At which pressure does the lattice parameter b of Ti2AlCu (Pmmm) come to 3.893 Å, within a tolerance of 0.005 Å? This is established through calculations with PBEsol using VASP 6.6.1. Calculations can be performed only at the following settings: 0, 4, 8, 12 and 16 GPa.

A first calculation is carried out at 0 GPa and returns 3.922 Å. The result so far is too high. The relation that pressure usually shortens the lattice parameters determines the side on which the search continues, and the calculation at 8 GPa yields 3.863 Å. According to a linear estimate from the last two runs, the target lies at about 3.9 GPa. The calculation is carried out at 4 GPa, the nearest available setting, and produces 3.891 Å. The value falls within the accepted tolerance, which brings the search to an end after three runs.